# A target work function among films that contain silicon

The task is to identify which of 10 films that contain silicon reaches a work function of 4.84 eV within 0.05 eV. Calculations with LDA in GPAW treat one candidate at a time. For each candidate, the mean nearest-neighbour distance is known from earlier calculations and is given below.

| candidate | crystal structure | film | mean nearest-neighbour distance (Å) |
|---|---|---|---|
| TiSi2(001) | Cmcm | 7.1 Å | 2.437 |
| WMoSi4(100) | C2/m | 7.8 Å | 2.514 |
| Si3Ge2C(11-20) | P3m1 | 5.4 Å | 2.138 |
| NiPdSiGe(010) | Pmn2_1 | 11.1 Å | 2.336 |
| CoSi2(111) | fluorite | 9.2 Å | 2.277 |
| WSi2(110) | I4/mmm | 11.3 Å | 2.520 |
| TiVSi4(001) | P2/c | 8.7 Å | 2.425 |
| NaAlSi(100) | P4/nmm | 10.2 Å | 2.673 |
| TaSiGe(010) | Fdd2 | 8.7 Å | 2.571 |
| BaSi2(11-20) | P6/mmm | 6.1 Å | 2.718 |

Within films that contain silicon, earlier results link a larger mean nearest-neighbour distance to a smaller value of work function in most cases. The candidates are chosen accordingly.

The first candidate is WMoSi4(100), with a work function of 4.60 eV. Too low a value calls for a smaller mean nearest-neighbour distance, so TiSi2(001) (2.437 Å) follows. It gives 4.66 eV. From a linear estimate, the target corresponds to a mean nearest-neighbour distance of about 2.206 Å. The search continues with Si3Ge2C(11-20), whose mean nearest-neighbour distance of 2.138 Å is nearest, and obtains 5.03 eV. A straight line through the last two results places the target at a mean nearest-neighbour distance of about 2.292 Å. Of the remaining candidates, CoSi2(111) comes closest with 2.277 Å, and it gives 5.34 eV. The calculation for CoSi2(111) did not bring the result closer to the target, which shows that factors other than the mean nearest-neighbour distance play a part. The search goes on. Because the result is too high, TiVSi4(001) is calculated next. Its mean nearest-neighbour distance of 2.425 Å is larger, and it yields 4.87 eV. The crystal therefore meets the requirement, and no further candidate is examined.